## Screening crystals that contain boron for a chosen value of the formation energy

We have 10 crystals that contain boron and want one with a formation energy of 0.416 eV/atom, give or take 0.060 eV/atom. The formation energy is obtained from r2SCAN+rVV10 calculations in the unnamed code, for one candidate after another. We already have the volume per atom for each candidate from previous calculations:

| candidate | structure | volume per atom (Å³) |
|---|---|---|
| Al4B2Sb3N3 | P3m1 | 15.97 |
| ScB2N3 | R32 | 10.70 |
| BP | zinc blende | 11.63 |
| ScBO3 | R-3c | 9.94 |
| InB2PN2 | Amm2 | 13.82 |
| GaBP2 | P-6m2 | 20.54 |
| AlB3N4 | Imm2 | 9.87 |
| In2B4Sb3N3 | P3m1 | 15.75 |
| MgB2 | P6/mmm | 9.52 |
| AlB2PN2 | Amm2 | 12.88 |

Earlier results for crystals that contain boron show that those with a larger volume per atom mostly have a higher formation energy. This guides the choice of the next candidate. For the first candidate, AlB2PN2, the calculation gives -0.542 eV/atom. That is too low, so next we take a crystal with a larger volume per atom: Al4B2Sb3N3, whose volume per atom is 15.97 Å³. It gives -0.076 eV/atom. From a straight line through the last two results, the target should lie at a volume per atom of about 19.23 Å³. Among the remaining crystals, GaBP2 is closest with 20.54 Å³. Its result is 0.400 eV/atom. This is the crystal we were looking for, and the search ends here.